At which share of W replaced by Mo does the maximum zone-centre vibration frequency of WO3 (P6/mmm) come to 860 cm⁻¹, within 4 cm⁻¹? We run PBE calculations in the unnamed code to find out. At present the workflow accepts just the settings 0, 33.3, 66.7 and 100 %.

Our first run uses 33.3 % and returns 935 cm⁻¹. Since the value is too high and one point gives no direction, we make a second run at 100 %. It yields 859 cm⁻¹. This lies within the tolerance, and the search closes after two runs.